The task is to find the biaxial strain in the (001) plane that brings the band gap of BPO4 (I-4) to 7.344 eV within 0.005 eV. To this end, calculations were performed with PBEsol in VASP 6.6.1. The available settings are limited to -1.6, -0.8, 0, +0.8 and +1.6 %, and calculations at intermediate values are not possible.

The initial run was made at 0 % and produced 7.307 eV.

The result lies below the target. Since one run alone does not indicate the direction of change, a further calculation was performed at -0.8 %. It gave 7.327 eV.

A linear estimate from the last two results places the target at about -1.48 %. The run was made at -1.6 %, the closest setting available, and yielded 7.347 eV.

The run at -1.6 %, with 7.347 eV, satisfies the target of 7.344 eV. In total, three runs were made.